## Searching crystals of four elements for a target maximum zone-centre phonon frequency without LO shift

The aim is a maximum zone-centre phonon frequency without LO shift of 852.3 cm⁻¹, within 30.0 cm⁻¹, among 11 crystals of four elements. Each candidate gets its own PET-MAD-S 1.6 calculation in UPET. Known mean nearest-neighbour distances of the candidates, taken from earlier calculations:

```
candidate,mean nearest-neighbour distance (Å)
Al2Cu2TeS3 (C2),2.32
ZrTi2MoSi4 (Pmmm),2.58
Ta2NbBiO10 (Amm2),1.89
GaInTeSe (P3m1),2.68
LiTa2InN4 (I-4m2),2.17
Sr2ZnMoO6 (Fm-3m),2.10
K2AuAsCl6 (Fm-3m),2.73
CdPb3Te2Se2 (R3m),3.06
Cs4TiSnCl12 (P4/mmm),2.68
WMoAsP3 (Cm),2.32
HfZnAu2S4 (I-42m),2.39
```

Among crystals of four elements, a larger mean nearest-neighbour distance has mostly gone with a lower maximum zone-centre phonon frequency without LO shift in earlier results, so the choice is made with that in mind. First candidate: GaInTeSe, with a maximum zone-centre phonon frequency without LO shift of 158.2 cm⁻¹. Too low. Next is Ta2NbBiO10, which has a smaller mean nearest-neighbour distance (1.89 Å), giving 982.2 cm⁻¹. The linear estimate from the last two results is a mean nearest-neighbour distance of about 2.01 Å. Of the crystals left, Sr2ZnMoO6, at 2.10 Å, is nearest, and it gives 833.4 cm⁻¹. Close enough to 852.3 cm⁻¹. This crystal is the one, found after three runs.